### Which share of Zn replaced by Cd gives MgZnO2 (Pm) the band gap we want?

I want the band gap of MgZnO2 (Pm) to come to 1.57 eV, within 0.09 eV, and I search for the share of Zn replaced by Cd that achieves this with BLYP calculations in VASP. I can only run the calculations at 0, 33.3, 66.7 and 100 %, so the answer must be picked from these settings.

At 33.3 %, the first result is 1.28 eV. Too low, but from one point I do not know which way to move. A second run at 100 % gives 0.78 eV. The result moved the wrong way, so I turn around and run at 0 %. I get 1.73 eV. The target of 1.57 eV falls between the results of the neighbouring settings 0 % and 33.3 %, and neither lies within the tolerance. So I end without a match and note 0 % as the closest, with 1.73 eV. Drawing a straight line between the two results, I estimate about 12 %.